One of 11 crystals of space group R3m is to be identified whose density of states near the Fermi level comes to 0.47 states/eV per atom, within 0.01 states/eV per atom. The candidates are calculated in turn with PBEsol+D3(BJ) in GPAW. Before these calculations, the structures were relaxed with PBEsol.

The following table lists the candidates together with the mean atomic mass of each, already known.

| candidate | mean atomic mass (u) |
|---|---|
| HgGeSb2 | 129 |
| GePbAs2 | 107 |
| TlAgSe2 | 118 |
| MgPbSeC | 81 |
| In2TeC | 92 |
| SnPbAs2 | 119 |
| ZnSiAs2 | 61 |
| SiPbAs2 | 96 |
| GaInSbN | 80 |
| ZnSiP2 | 39 |
| Mg2Ag2CO | 49 |

Among crystals of space group R3m, a higher mean atomic mass has mostly gone with a higher density of states near the Fermi level in earlier results, and the choice is made accordingly.

The search begins with Mg2Ag2CO. Its density of states near the Fermi level is 0.24 states/eV per atom. Too low a result calls for a higher mean atomic mass. The candidate SiPbAs2, at 96 u, gives 0.45 states/eV per atom. A linear estimate from the last two results puts the target near a mean atomic mass of 100 u. The closest remaining candidate is GePbAs2, with 107 u, which yields 0.41 states/eV per atom. The rule of thumb fails for GePbAs2, whose result moved away from the target. Factors other than the mean atomic mass evidently contribute, and further candidates are examined. Since the value is too low, the search moves to a higher mean atomic mass and takes SnPbAs2 (119 u), which yields 0.48 states/eV per atom. This crystal is therefore the one sought, and the search ends.